A target minimum direct gap among crystals that contain phosphorus

Which of 8 crystals that contain phosphorus has a minimum direct gap of 0.71 eV, within 0.10 eV? We calculated the minimum direct gap one candidate at a time with LDA in ABINIT. All structures were relaxed with PBE+D3(BJ) before these calculations. For each candidate the mean atomic mass was known beforehand, as the table shows.

| candidate | structure | mean atomic mass (u) |
|---|---|---|
| ScNbP2I2 | Pm | 75.6 |
| ZrP2H2O6 | P-3m1 | 22.8 |
| GaBP2 | R3m | 35.6 |
| SrHgPBr | Pmm2 | 99.8 |
| ScNbP2Br2 | Pm | 59.9 |
| AlB3PN3 | Pmm2 | 16.6 |
| PF5 | I4/m | 21.0 |
| B2PN | Cmm2 | 16.7 |

In earlier results for crystals that contain phosphorus, the minimum direct gap was mostly smaller where the mean atomic mass was higher. The search uses this as a guide. For AlB3PN3, the first candidate, the minimum direct gap is 1.44 eV. Too high, so a higher mean atomic mass was needed next. ZrP2H2O6, with a mean atomic mass of 22.8 u, yields 4.22 eV. With ZrP2H2O6 the value moved the wrong way, so the mean atomic mass is not the only factor at work, and we carried on with the remaining candidates. Since the result is too high, we chose ScNbP2I2, whose mean atomic mass is higher at 75.6 u, and obtained 0.71 eV. The target, 0.71 eV, is thus matched within the tolerance, and the search ends with this crystal after three runs.